The aim is the share of Lu replaced by In at which LuGaO3 (R3) has a density of 8.2 g/cm³ (tolerance 0.1 g/cm³). Runs were done with PBEsol in the unnamed code. There are no runs outside 0, 25, 50, 75 and 100 %, so intermediate settings cannot be checked.

Starting at 50 % gives 7.5 g/cm³. Too low. With a single point the direction is unknown, so a second run at 25 %: 7.8 g/cm³.

That step went the right way but not far enough, so next is 0 %: 8.2 g/cm³. That is within the tolerance of the target, so the search stops here after three runs.